Target: a lattice parameter a of 5.8755 Å for LiZnAs (half-Heusler), within 0.0080 Å. Setting varied: pressure. Method: PBEsol in Quantum ESPRESSO 7.5. The data set covers 0, 1.5, 3, 4.5 and 6 GPa and no other settings.

Run 1 is at 6 GPa. The result is 5.7176 Å. Because pressure usually shortens the lattice parameters, a value that is too low calls for a move to 3 GPa. The run with 3 GPa gives 5.7895 Å. By a straight line through the last two points, the target lies at about -0.6 GPa. Nearest setting: 0 GPa. Result: 5.8758 Å. The result is within the tolerance, so no further run is needed.

Each run described above appears in the table below, in order.

```
pressure (GPa)	a (Å)
6	5.7176
3	5.7895
0	5.8758
```